The question is which of 12 crystals that contain oxygen has a band gap of 5.8 eV, within 0.2 eV. The band gap is calculated with PBE+D3(BJ) in the unnamed plane-wave code, one candidate at a time.

The following table gives each candidate with its mean atomic mass, known beforehand.

```
candidate	structure	mean atomic mass (u)
SiO2	P3_221	20.03
HfO2	Pca2_1	70.16
WSO	R3m	77.30
MgO2H2	P-3m1	11.66
Al2O3	P-3m1	20.39
Ga2O3	corundum	37.49
ZrO2	P4_2/nmc	41.07
SiO2	P4_12_12	20.03
Ba2HfO4	I4/mmm	73.88
TiO2	I4_1/amd	26.62
Al2O3	P6_3/mmc	20.39
IrO2	P4_2/mnm	74.74
```

Earlier results cover crystals that contain oxygen. Within this group, the band gap is mostly smaller when the mean atomic mass is higher. This trend guides the next choice.

The search starts with HfO2. The calculated band gap is 4.4 eV.

The value lies below the target. So the next candidate should have a lower mean atomic mass. ZrO2 is chosen, at 41.07 u. Its result is 4.0 eV.

The result for ZrO2 moved away from the target. This goes against the rule of thumb. The mean atomic mass is not all that counts. Since the value is too low, SiO2 (P3_221) follows. Its mean atomic mass of 20.03 u is lower. The calculation gives 5.8 eV.

The condition is fulfilled by this crystal. No further candidates are examined.